**Finding the biaxial strain in the (010) plane that gives Al2GaInN4 (Pm) a chosen density**

Problem: find the biaxial strain in the (010) plane for which the calculated density of Al2GaInN4 (Pm) lies within 0.009 g/cm³ of 4.944 g/cm³. Method: SevenNet-0, in SevenNet 0.13.0. Only the following settings are available for runs: 0, +0.75, +1.5 and +2.25 %.

A first calculation at +1.5 % yields 4.916 g/cm³. At this stage the value is too low. Physics helps with the next step: stretching a crystal usually lowers its density. We therefore choose 0 %, which gives 5.010 g/cm³. If the value changes linearly, the target lies at about +1.05 %. So we take +0.75 %, the nearest setting, and find 4.963 g/cm³. We are left with two neighbouring settings, +0.75 % and +1.5 %, whose results bracket the target of 4.944 g/cm³ without either falling within the tolerance. The closer result belongs to +0.75 %: 4.963 g/cm³. A straight line through both results meets the target at about +1.05 %.

It helps to see all the runs together. The table gives them in the order in which they were done.

| strain (%) | density (g/cm³) |
|---|---|
| 1.5 | 4.916 |
| 0 | 5.010 |
| 0.75 | 4.963 |